**Adjustment of biaxial strain in the (0001) plane to set the mean nearest-neighbour distance of ZnO (wurtzite)**

The aim was to find the biaxial strain in the (0001) plane at which the mean nearest-neighbour distance of ZnO (wurtzite) reached 1.981 Å, within 0.001 Å. This was answered with PBE calculations in SIESTA. Runs were possible only at the following settings: -2.4, -1.6, -0.8 and 0 %.

The first run, at 0 %, gave 1.993 Å. With the value so far too high, the search moved to the side indicated by the physics, because stretching a crystal usually moves its atoms apart. The run at −1.6 % gave 1.982 Å. This was within the tolerance, and the search ended after two runs.